**Finding the biaxial strain in the (110) plane at which MgZn2CdSe4 (P-42m) reaches a target band gap**

This section determines which biaxial strain in the (110) plane brings the band gap of MgZn2CdSe4 (P-42m) to 1.92 eV within 0.01 eV, using HSE06@PBE in GPAW 26.7.0. Before these calculations, all structures were relaxed with PBE. Calculations are available only at 0, +0.8, +1.6 and +2.4 %.

At 0 %, the starting point, the value is 2.10 eV.

A value that is too high at the extreme setting of the range leaves only one direction open. The search continued with +0.8 % and obtained 2.01 eV.

A straight line through the last two runs reaches the target at about +1.60 %. The nearest available setting is +1.6 %, which gives 1.92 eV.

The value falls within the tolerance, which ends the search after three runs.